Search for the strain along [1-100] under uniaxial stress that brings the uniaxial stress of BN (wurtzite) to -21.93 GPa, within 2.00 GPa. The values are calculated with PBE in Quantum ESPRESSO. Runs can be made only at -2.4, -1.2, +1.2 and +2.4 %. Settings in between cannot be run.

Start at +2.4 %. Result: 20.38 GPa. Because more stretching needs more tensile stress and the current value is too high, the next setting to try is +1.2 %. This yields 10.52 GPa. By a linear estimate the target lies near -2.7 %. The nearest setting available is -2.4 %. Result: -22.90 GPa. The result is close enough to the target -21.93 GPa. No further run is needed.

The following table gives each run in the order it was made.

| strain (%) | uniaxial stress (GPa) |
|---|---|
| 2.4 | 20.38 |
| 1.2 | 10.52 |
| -2.4 | -22.90 |